The aim is to find the pressure at which the density of CoPdO2 (R-3m) reaches 8.214 g/cm³, within 0.020 g/cm³. This is determined with PBE calculations in VASP. Runs are available at 0, 3, 6 and 12 GPa and at no intermediate or further settings.

The first calculation is done at 0 GPa and gives 7.776 g/cm³. The result so far is too low. Since pressure raises the density, the next run used 6 GPa, which gave 8.002 g/cm³. Drawing a straight line through the last two points puts the target near 11.6 GPa. The run at 12 GPa, the nearest available setting, gives 8.207 g/cm³. This is sufficiently close to the target of 8.214 g/cm³, so the search ends after three runs.

The table below records each of the runs described above in the sequence in which they were carried out.

```
pressure (GPa)  density (g/cm³)
0                         7.776
6                         8.002
12                        8.207
```